We searched for the biaxial strain in the (001) plane that gave Al2GaIn3N6 (Cm) a mean nearest-neighbour distance of 1.998 Å, within 0.002 Å. The calculations used MACE-MPA-0 in MACE. We could run the calculations at -2.4, -1.2, 0, +1.2 and +2.4 % and at no other settings.

First we tried +2.4 %. That gave 2.010 Å. Stretching a crystal usually moves its atoms apart. The value so far was too high, so this fixed the side to search. We ran 0 % and obtained 1.995 Å.

The target lay between the results at 0 % and +2.4 %. So we tried +1.2 %, between them. It gave 2.003 Å. 0 % and +1.2 % were neighbouring settings. The target of 1.998 Å lay between their results. Neither result was within the tolerance. The closer one was 0 %, at 1.995 Å. A straight line between the two results reached the target at about +0.4 %.